### Dependence of the volume per atom of SrCaSn2O6 (P4/mmm) on pressure

At which pressure does SrCaSn2O6 (P4/mmm) attain a volume per atom of 12.97 Å³, to within 0.02 Å³? This was determined from PBEsol calculations performed with VASP. Calculations are available only at the following settings: 0, 1.5, 3 and 6 GPa.

The search started at 0 GPa with a result of 13.22 Å³. Because pressure lowers the volume per atom, a value that is too high indicates on which side the target lies. The next run was therefore made at 3 GPa and yielded 12.98 Å³. The tolerance is thus satisfied, and the search terminates after two runs.